Which of 11 crystals of space group C2/c has a band gap of 1.33 eV, within 0.10 eV? To find out, we calculate the band gap with PBEsol in the unnamed code for one candidate after another.

The table below lists the mean nearest-neighbour distance of each candidate, taken from earlier calculations.

| candidate | mean nearest-neighbour distance (Å) |
|---|---|
| LuBiO4 | 2.093 |
| SbS2 | 2.519 |
| AlCo2Cu | 2.461 |
| LaBiO4 | 2.129 |
| TaAlO4 | 1.846 |
| AuSn2Sb2 | 2.844 |
| Sr3Si2P4 | 2.508 |
| Sc2InN3 | 2.219 |
| MgH2SO5 | 1.385 |
| ScAsS2 | 2.481 |
| SrCoGe2O6 | 1.856 |

Earlier results for crystals of space group C2/c show that those with a larger mean nearest-neighbour distance mostly have a smaller band gap. This guides the choice of the next candidate.

First we calculate AuSn2Sb2, which gives 0.00 eV.

The value lies below the target. The next candidate, SbS2, has a smaller mean nearest-neighbour distance of 2.519 Å and yields 0.28 eV.

Too low. Moving to a smaller mean nearest-neighbour distance, the search takes Sc2InN3, at 2.219 Å, which returns 1.30 eV.

This is the crystal we were looking for, and the search ends here.